To find which of 13 crystals that contain cadmium reaches a volume per atom of 30.496 Å³ within 0.900 Å³, candidates are calculated in turn with PBE+D3(BJ) in VASP.

The table below gives the known mean atomic mass of every candidate.

```
candidate           mean atomic mass (u)
CdSe (wurtzite)                       96
CaCdI4 (P2/m)                        110
MgCd3Se2S2 (Amm2)                     73
CdCuO2 (P4/mmm)                       52
CaCdBr4 (P2/m)                        79
CdHg3Cl8 (P-42m)                      83
CdSn2O3 (Cmm2)                        66
CdIBr (P3m1)                         106
ZnBe2CdTe4 (Cm)                       88
Mg2ZnCdO4 (P4/mmm)                    36
Al2CdSiO6 (P-3m1)                     29
CdPTe3 (C2/m)                        105
CdGeS3 (R3m)                          56
```

Previous work on crystals that contain cadmium indicates that a higher mean atomic mass usually accompanies a larger volume per atom. This relation helps decide which candidate to try next. Starting with CdSe, we obtain 28.661 Å³. Since the last result is too low, CdIBr is chosen next for its higher mean atomic mass of 106 u. The calculation gives 32.154 Å³. Joining the last two results with a straight line points to a mean atomic mass of about 101 u. Among those still untried, CdPTe3 (105 u) is nearest, and its result is 29.933 Å³. This crystal meets the requirement, and the search is complete after three runs.